# Finding the strain along [001] under uniaxial stress at which Al2InN3 (Cmc2_1) reaches a target volume per atom

We look for the strain along [001] under uniaxial stress that brings the volume per atom of Al2InN3 (Cmc2_1) to 11.885 Å³ (tolerance 0.010 Å³), using PBEsol in VASP. Runs are possible only at -1.5, -0.75, 0, +0.75 and +1.5 %.

At 0 %, the first result is 11.927 Å³.
With the value too high, the search turns to −0.75 %, because stretching a crystal usually gives it more volume. The run gives 11.879 Å³.
The result is close enough to the target of 11.885 Å³. The search stops here.